The search covers 8 crystals with the half-Heusler structure that contain arsenic, and ends when a candidate with a minimum optical phonon frequency of 226.91 cm⁻¹, within 5.00 cm⁻¹, is found. Each PBEsol calculation is done in GPAW.

For reference, the table below lists the bulk modulus of every candidate from previous calculations.

| candidate | bulk modulus (GPa) |
|---|---|
| AuSiAs | 109.05 |
| FeSiAs | 155.85 |
| CaAuAs | 69.88 |
| ZrCoAs | 168.39 |
| TiCoAs | 181.92 |
| NbFeAs | 207.48 |
| LiHgAs | 52.64 |
| ZnCuAs | 91.96 |

Earlier results for crystals with the half-Heusler structure that contain arsenic show that those with a higher bulk modulus mostly have a higher minimum optical phonon frequency, which guides the choice of candidate. The first calculation, for LiHgAs, gives a minimum optical phonon frequency of 117.27 cm⁻¹. Too low, so FeSiAs is chosen next for its higher bulk modulus of 155.85 GPa. Its result is 229.89 cm⁻¹. This is the crystal that matches 226.91 cm⁻¹, so the search finishes here.